Using LDA in SIESTA 5.4.2, I calculated the mean nearest-neighbour distance for one candidate at a time, to find which of 14 crystals that contain germanium reaches 2.8794 Å within 0.0400 Å.

The mean atomic mass is already known for every candidate and is listed below:

```
candidate,mean atomic mass (u)
GeSn (wurtzite),95.7
GeSb2Se4 (R3m),90.3
GaInGeTe4 (I-4m2),109.7
KGaGeO4 (P6_3),35.1
GeSe (rock salt),75.8
PdPtSiGe (Pmc2_1),100.6
Ge2Bi4Te5Se3 (R3m),132.6
ZrGe2 (Cmcm),78.8
ZnGeO3 (R-3c),37.2
Ge3Sn4 (C2/m),99.0
Ge2Bi2Se5 (P-3m1),106.5
Co2SiGe (P2_1),54.6
Ag4GeSe2S2 (P-42_1m),80.7
GeBi2Te2Se2 (I-4m2),129.1
```

Among crystals that contain germanium, a higher mean atomic mass has mostly gone together with a larger mean nearest-neighbour distance in earlier results, and this guided the search.

I began with Co2SiGe, whose mean nearest-neighbour distance came out as 2.3069 Å. As the value was too low, I moved to PdPtSiGe, whose mean atomic mass of 100.6 u is higher. It gave 2.4516 Å. The result being too low, the next candidate was GeBi2Te2Se2, which has a higher mean atomic mass (129.1 u). It gave 2.9149 Å. This crystal is therefore the one sought, found after three runs.